Here I look among 8 crystals that contain bismuth for one with a minimum direct gap of 1.7 eV within 0.1 eV, calculating each candidate in turn with RPBE in SIESTA. The geometries come from a prior relaxation with PBEsol.

For every candidate the mean atomic mass is known beforehand:

| candidate | mean atomic mass (u) |
|---|---|
| Al2GaBiO6 (Pm) | 42.9 |
| Li2BiSbO6 (R3) | 44.1 |
| In3BiO6 (R3) | 64.9 |
| Na6BiSbO8 (P2) | 37.3 |
| Sr2AlBiO6 (Fm-3m) | 50.7 |
| ScGaBi2O6 (R3) | 62.9 |
| Li2NbBiO6 (R3) | 41.2 |
| ScAlBi2O6 (R3) | 58.6 |

Among crystals that contain bismuth, a higher mean atomic mass has mostly gone with a larger minimum direct gap in earlier results, and this guides my choice.

For In3BiO6, my first candidate, I obtain 2.4 eV. The value is too high, so the next candidate is ScAlBi2O6, with a lower mean atomic mass of 58.6 u. It yields 3.1 eV. This is against the rule of thumb: ScAlBi2O6 lies further from the target. Other factors besides the mean atomic mass matter, so I keep searching. To bring the value down I need a lower mean atomic mass, so I calculate Li2BiSbO6 (44.1 u) and find 1.9 eV. A linear estimate from the last two results gives a mean atomic mass of about 41.7 u. The closest remaining candidate is Li2NbBiO6 (41.2 u), which yields 1.7 eV. This crystal is the answer, and I need no further candidates.